I looked for the thickness of a film with (100) faces at which the ionisation energy of TiO2 (rutile) reaches 7.701 eV, within 0.020 eV, by calculating it with PBEsol in Quantum ESPRESSO 7.5. Only 4.6, 6.9, 9.2 and 11.5 Å can be used as settings.

Starting at 6.9 Å, I obtain 7.812 eV. This is above the target, and a single run does not show which way to go, so I made a second run at 4.6 Å. It gives 8.012 eV. The last step went in the wrong direction, so I moved to the other side, to 11.5 Å. It gives 7.645 eV. Because the results at 6.9 Å and 11.5 Å lie on either side of the target, I tried 9.2 Å next. This gives 7.703 eV. That is close enough to the target of 7.701 eV, and no further runs were needed.